At which biaxial strain in the (111) plane does the in-plane stress of YCo2 (cubic Laves) come to -2.579 GPa, within 0.200 GPa? Calculations with MACE-MPA-0 in MACE are used to answer this. Runs can be performed at -1.6, -0.8, +0.8 and +1.6 %, and at no other setting.

A first calculation at +0.8 % gives 1.174 GPa. It is known that more stretching needs more tensile stress. As the value was too high, the search moved to -0.8 %, and the result was -1.234 GPa.

A linear estimate based on the last two runs points to about -1.69 %, and the nearest available setting, -1.6 %, yields -2.550 GPa. This lies within the tolerance of the target value, and the search ends here.